For Bi2SeO2 (I4/mmm), the strain along [100] under uniaxial stress is changed until the transverse strain is 0.33 %, within 0.05 %. All runs are done with HSE06 in the unnamed code. Only the values -1.5, -0.75, +0.75 and +1.5 % can be sampled in the calculations.

A first run at +1.5 % yields -0.44 %. The value so far is too low. We know that a crystal that is stretched in one direction usually shrinks across it. The next run therefore used -0.75 %. It gave 0.23 %. The direction was right, but the step was too small. A run further on, at -1.5 %, gives 0.47 %. No setting meets the target. The settings -1.5 % and -0.75 % are neighbours, and the target of 0.33 % lies between their results. Neither result is within the tolerance. The closest is -0.75 %, with 0.23 %. A straight line between the two results reaches the target at about -1.06 %.